### Searching crystals that contain carbon for a crystal with a target volume per atom

The task was to identify, among 12 crystals that contain carbon, a crystal with a volume per atom of 13.19 Å³ ± 0.40 Å³. I calculated candidates one by one using PBEsol in VASP.

I list the candidates with their mean atomic mass, which was available before the search.

```
candidate  structure  mean atomic mass (u)
CdP2C          P-4m2                 46.59
SrC2          I4/mmm                 37.21
H8C2O             P1                  4.37
Hf3C2           R-3m                111.90
CO2           P6/mmm                 14.67
Ti2C           Fd-3m                 35.91
Pd3PbC         Pm-3m                107.69
MgAl2C2        P-3m1                 20.46
LaC2          I4/mmm                 54.31
C3N4           P-43m                 13.15
SiC               Pm                 20.05
ZnAs2C         P-4m2                 56.81
```

Earlier results for crystals that contain carbon show that those with a higher mean atomic mass mostly have a larger volume per atom. I use this to guide the choice.

Starting candidate: MgAl2C2, result 11.38 Å³.

Since the value falls short of the target, I took Ti2C, whose mean atomic mass is higher at 35.91 u. The result was 13.01 Å³.

That matches the target of 13.19 Å³ within the tolerance, so this is the crystal I was after.